At which biaxial strain in the (0001) plane does the minimum direct gap of AlN (wurtzite) come to 4.15 eV, within 0.03 eV? We answer this with LDA calculations in VASP. Calculations are available only at -1, 0, +1 and +2 %.

The first run, at 0 %, gives 4.37 eV. A single run leaves the direction open, and the value is above the target. We therefore calculate at -1 % as well and obtain 4.58 eV. The linear estimate from the last two runs places the target near +1.0 %. We run at +1 %, the closest available setting, and obtain 4.16 eV. This result lies within the tolerance, which ends the search after three runs.